### Matching a wanted maximum gap near the Fermi level within bismuth-doped crystals that contain nitrogen

r2SCAN calculations in VASP, one candidate at a time, seek a maximum gap near the Fermi level of 0.38 eV (within 0.05 eV) among 11 bismuth-doped crystals that contain nitrogen. Values of change in volume per atom for the candidates, taken from earlier calculations:

```
candidate   crystal structure                      defect  change in volume (%)
AgCSN                    Pnnm  Bi-doped, cell of 32 atoms                 3.421
Hf2CN4                  P-3m1  Bi-doped, cell of 28 atoms                 2.663
GaN                  wurtzite  Bi-doped, cell of 36 atoms                 3.679
Sr2ZnN2                I4/mmm  Bi-doped, cell of 25 atoms                −0.819
Hf3N4                   I-43d  Bi-doped, cell of 28 atoms                 3.183
Si3N4                   I-43d  Bi-doped, cell of 28 atoms                 6.398
SiGe3Sn2N8                 Pm  Bi-doped, cell of 28 atoms                 1.658
Mg2SiGeN4                P2_1  Bi-doped, cell of 32 atoms                 4.197
InN                  wurtzite  Bi-doped, cell of 36 atoms                 1.616
Ge3Sn3N8                 R-3m  Bi-doped, cell of 28 atoms                 2.547
Si3Ge3N8                   R3  Bi-doped, cell of 28 atoms                 4.933
```

In earlier results for bismuth-doped crystals that contain nitrogen, the maximum gap near the Fermi level is mostly larger where the change in volume per atom is larger. Candidates are chosen accordingly. First candidate: Bi-doped Si3Ge3N8, giving 1.23 eV. To bring the value down, Bi-doped Ge3Sn3N8 with a smaller change in volume per atom (2.547 %) is calculated next: 0.40 eV. With the result inside the tolerance of the target, this crystal is the one sought. The search took two runs.